Locating, among crystals of space group R-3m, a crystal of given effective hole mass

The question here is which of 11 crystals of space group R-3m has an effective hole mass of 1.01 mₑ, to within 0.07 mₑ. I calculated the effective hole mass of the candidates one after another with r2SCAN, using VASP 6.6.1.

From earlier calculations, I compiled the minimum direct gap of all candidates, as listed below.

\begin{tabular}{lr}
\hline
candidate & minimum direct gap (eV) \\
\hline
Mg3ZnS4 & 2.7 \\
In3BN4 & 0.8 \\
AlAuO2 & 2.3 \\
LaGe2BiO6 & 1.3 \\
CaP2C & 1.0 \\
Li4MgP2 & 1.3 \\
Y6ScAlN8 & 1.2 \\
LiBiSe2 & 1.4 \\
NaN3 & 4.9 \\
SrAs2C & 1.0 \\
B6Sb & 2.6 \\
\hline
\end{tabular}

Within crystals of space group R-3m, earlier calculations show that the effective hole mass mostly rises together with the minimum direct gap, such that a larger minimum direct gap means a larger effective hole mass. The search followed this trend. The first candidate was NaN3, for which I obtained an effective hole mass of 2.12 mₑ. This is too high, so I turned to a crystal with a smaller minimum direct gap: Mg3ZnS4, whose minimum direct gap is 2.7 eV. It gave 0.97 mₑ. The crystal thus meets the criterion, and the search was complete after two runs.